# Finding the pressure at which BaTiSO2 (P4/mmm) reaches a target lattice parameter a

Finding the pressure at which the lattice parameter a of BaTiSO2 (P4/mmm) is 4.0660 Å, within 0.0030 Å, took several MACE-MPA-0+D3(BJ) calculations in MACE, which I describe below. I should add that I can only run the calculations at 0, 2.5, 5 and 7.5 GPa and at nothing in between.

To begin with I tried 0 GPa, which gave 4.0889 Å. Since the value was too high and pressure usually shortens the lattice parameters, the sensible next step was 2.5 GPa. It gave 4.0659 Å. This run, at 2.5 GPa, gave 4.0659 Å, which is close enough to 4.0660 Å, and so two runs were enough. An interpolation between the runs puts exactly 4.0660 Å at around 2.49 GPa.